The question for InP (zinc blende) is which pressure puts its minimum direct gap at 0.821 eV, allowing 0.030 eV either way. We find out with PBE calculations in Elk 10.4.9. Before these calculations, the structures were relaxed with a different method, PBEsol. Calculations were possible only at 0, 2, 4 and 8 GPa.

The first run, at 0 GPa, gives 0.673 eV. With the first run at an extreme setting and its value too low, every remaining setting lies on one side of it. Of these, we take 4 GPa next, and it gives 0.959 eV.

A linear estimate from the last two runs puts the target near 2.1 GPa, so we run at 2 GPa, the closest setting available, and get 0.825 eV. With this result inside the tolerance, we can stop the search.